For Sn4PbS5 (I4/mmm), the biaxial strain in the (001) plane is sought at which the volume per atom comes to 23.4 Å³ (within 0.1 Å³). The runs use PET-OMAD-S in UPET. Only the settings -1.5, -0.75, 0, +0.75 and +1.5 % are available for runs.

The first run, at 0 %, gives 24.0 Å³.

The result so far is too high. As stretching a crystal usually gives it more volume, the search moves to -1.5 %, which yields 23.4 Å³.

This matches the target of 23.4 Å³ within the tolerance, so the search ends after two runs.